A screen of crystals of four elements for a chosen minimum direct gap

Among 12 crystals of four elements, we look for a minimum direct gap of 5.37 eV, allowing a tolerance of 0.10 eV. The minimum direct gap is computed with r2SCAN in the unnamed code, one candidate at a time. For each candidate, the mean nearest-neighbour distance from earlier calculations is given in the table below.

```
candidate   structure  mean nearest-neighbour distance (Å)
GaCu2BS4        I-42m                                 2.08
NaLi3H8N4          C2                                 1.30
Sr4VAlO8         C2/m                                 2.07
Y2ZrSiO7           Cm                                 1.86
GaInAsP          Pmm2                                 2.46
Al3CuP2Te2      P-4m2                                 2.46
GeSnSeS           R3m                                 2.67
Mg2ZnCdO4          Cm                                 2.00
Y3Ga2InN6        P3m1                                 2.09
AlGa2Ag3O6       C2/m                                 1.98
Zr3PbO4F6       Fm-3m                                 2.19
Mg2Zn3CdO6         R3                                 1.98
```

Earlier results for crystals of four elements show a tendency for the minimum direct gap to be smaller when the mean nearest-neighbour distance is larger. This is used to guide the selection. The first candidate is GaCu2BS4, with a minimum direct gap of 1.02 eV. Because this is too low, the search moves to Y2ZrSiO7, a crystal with a smaller mean nearest-neighbour distance of 1.86 Å. Its result is 5.34 eV. The search thus ends with this crystal, which meets the target within the tolerance.